For Li2S (antifluorite) I look for the strain along [111] under uniaxial stress at which the maximum zone-centre phonon frequency without LO shift comes to 387.56 cm⁻¹, within 0.80 cm⁻¹, using PBEsol calculations in VASP 6.6.1. My calculations are limited to the following settings: -3, -2, -1 and 0 %.

At -2 % I obtain 398.58 cm⁻¹. The value is too high. With only one run I cannot yet tell in which direction to move, so I make a second run at -3 %, which gives 404.24 cm⁻¹. A straight line through the last two runs reaches the target at about -0.1 %. The nearest setting available is 0 %, which gives 387.63 cm⁻¹. That is within the tolerance, so I stop here.

The table below lists all the runs I have just described, in the order in which I made them.

| strain (%) | max. phonon at Γ, no LO shift (cm⁻¹) |
|---|---|
| -2 | 398.58 |
| -3 | 404.24 |
| 0 | 387.63 |